The minimum direct gap of crystals that contain boron and the selection of a candidate

Among 11 crystals that contain boron, the aim is to find one with a minimum direct gap of 3.8 eV, within 0.1 eV, calculating one candidate at a time with SCAN in GPAW 26.7.0.

Values of the mean nearest-neighbour distance, known from earlier calculations, are collected below for all candidates.

```
candidate	structure	mean nearest-neighbour distance (Å)
GaBN2	P3m1	1.6550
CuBSe2	I-42d	2.1549
B2Te5	I4/m	2.3804
Al3BSb2As2	Pmm2	2.4197
BN	wurtzite	1.5573
GaBAsP	Pmm2	2.1491
BAs	zinc blende	2.0678
B2SbAs	P-4m2	2.1427
B2AsP	P3m1	1.9903
Li4BN2Cl	P4/mmm	1.8805
InB3P4	P-43m	2.0961
```

Among crystals that contain boron, a larger mean nearest-neighbour distance has mostly gone with a smaller minimum direct gap in earlier results, and the choice of candidates follows this.

For B2SbAs, the first candidate, the minimum direct gap comes out as 1.1 eV.

Since the value is too low, a crystal with a smaller mean nearest-neighbour distance is chosen next. This is B2AsP, with 1.9903 Å, and it gives 2.8 eV.

The last two results, joined by a straight line, point to a mean nearest-neighbour distance of about 1.9007 Å. With 1.8805 Å, Li4BN2Cl comes closest of the remaining candidates. Its result is 2.9 eV.

Too low a result points to a smaller mean nearest-neighbour distance, and GaBN2, at 1.6550 Å, is calculated next, yielding 3.6 eV.

Drawing a straight line through the last two results places the target near a mean nearest-neighbour distance of 1.5906 Å. The closest remaining candidate is BN, with 1.5573 Å, which yields 9.0 eV.

After five runs, the search ends without a match. Going by the results so far and the rule that guided the search, the wanted crystal should have a mean nearest-neighbour distance between 1.5573 Å and 1.6550 Å, yet none of the untried candidates falls in that range. The closest result was that of GaBN2, with 3.6 eV.